The lattice parameter a of MoTe2 (single layer) should come to 3.50 Å, within 0.01 Å. I search over the share of Te replaced by Se, with PET-OMAD-S in UPET. My choice is limited to 0, 33.3, 66.7, 83.3 and 100 %.

Starting point 100 %. Result: 3.26 Å.

Since the first run sat at an extreme setting and gave too low a value, only one direction is left to search. The next run used 66.7 %. It gave 3.33 Å.

Closer, not there yet. I continue to 33.3 % and get 3.41 Å.

Right direction, but not far enough. I go on to 0 %. It gives 3.50 Å.

This is close enough to 3.50 Å. The search ends after four runs.